Calculations with HSE06 in the unnamed code are used to find the strain along [1-100] under uniaxial stress that gives TiS (NiAs type) a density of states near the Fermi level of 0.284 states/eV per atom, with a tolerance of 0.004 states/eV per atom. Runs are available at -3.6, -2.4, -1.2 and 0 % and at no intermediate or further settings.

The first run, at -3.6 %, gives 0.261 states/eV per atom.

With the first run at the edge of the range giving too low a value, the search could only move in one direction. -2.4 % was therefore used next and gave 0.282 states/eV per atom.

The result is within the tolerance, which ends the search. In total, two runs were needed.